We look for the pressure that brings the volume per atom of Pb5Te2SeS2 (I4mm) to 29.697 Å³, allowing a deviation of 0.080 Å³. Each run uses PET-MAD-S 1.6 in UPET. Only the settings 0, 0.5, 1, 1.5 and 2 GPa are available for the runs, so the answer has to be one of these.

At 1 GPa, the first calculation gives 30.424 Å³. The value so far is too high. Since pressure lowers the volume per atom, the next setting to try is 2 GPa, which gives 29.664 Å³. The search is therefore complete after two runs, with the result within the tolerance. For exactly 29.697 Å³, interpolation between the runs gives a setting of about 1.957 GPa.